Adjusting biaxial strain in the (001) plane to reach a target mean nearest-neighbour distance in CdSiP2 (I-42d)

At which biaxial strain in the (001) plane does CdSiP2 (I-42d) have a mean nearest-neighbour distance of 2.333 Å, to within 0.001 Å? Calculations with OFR2 in VASP are used to answer this. We can run the calculations at -1.5, -0.75, 0, +0.75 and +1.5 %, and at no other settings.

The first run, at 0 %, gives 2.328 Å. At present the value is too low. Physics tells us that stretching a crystal usually moves its atoms apart, so +0.75 % comes next. Its result is 2.333 Å. This lies within the tolerance, so the search ends here.